The target is a density of 1.896 g/cm³, with a tolerance of 0.300 g/cm³, and the candidates are 8 crystals of space group F-43m. Their density is calculated one by one with WC in ABINIT. The table below lists the candidates together with their mean atomic mass, which is already known.

| candidate | mean atomic mass (u) |
|---|---|
| LiHfAlPd | 79.7 |
| TiSiO4 | 23.3 |
| LiCdPtSn | 108.3 |
| LiAlPtSn | 86.9 |
| LiTiAlPd | 47.1 |
| BaSrZrTiO6 | 46.0 |
| LiZrAlPd | 57.9 |
| TiGeO4 | 30.7 |

Among crystals of space group F-43m, earlier results show that those with a higher mean atomic mass mostly also have a higher density. This trend guided the choice of candidates.

As a starting point, BaSrZrTiO6 is calculated, giving a density of 5.780 g/cm³.

The value exceeds the target, and the search therefore moves to a lower mean atomic mass. For TiSiO4, with a mean atomic mass of 23.3 u, the result is 1.889 g/cm³.

This crystal therefore meets the target of 1.896 g/cm³, and no further candidates need to be examined.